**A search among crystals of space group Cm for a chosen band gap**

Goal: a band gap of 1.29 eV, to within 0.10 eV. The candidates are 10 crystals of space group Cm. WC calculations in SIESTA are run for one at a time. We start from earlier calculations. They give the following formation energy for the candidates.

```
candidate       formation energy (eV/atom)
MgZn2Al3Sb3Te3                       -0.27
Mg7Te5SeS                            -0.97
Al5Sb3AsP                            -0.28
Zr2HfGeO8                            -3.04
Mg3ZnCd2Te6                          -0.56
Al3Ga3As2P4                          -0.46
GaAlN2                               -1.20
Si5Ge6Sn                              0.04
Zr2HfSiO8                            -3.27
Sc5InN6                              -1.86
```

We can use a trend here. Earlier results for crystals of space group Cm show that the band gap is mostly smaller where the formation energy is higher. This points to the next candidate.

Candidate one is GaAlN2. Its calculated band gap is 3.03 eV. Too high. We move to a higher formation energy and pick Si5Ge6Sn (0.04 eV/atom). The result is 0.35 eV. Linear estimate: formation energy near -0.39 eV/atom. Of the remaining crystals, Al3Ga3As2P4 is closest (-0.46 eV/atom). The calculation gives 1.31 eV. It meets the tolerance. This crystal is the answer, found after three runs.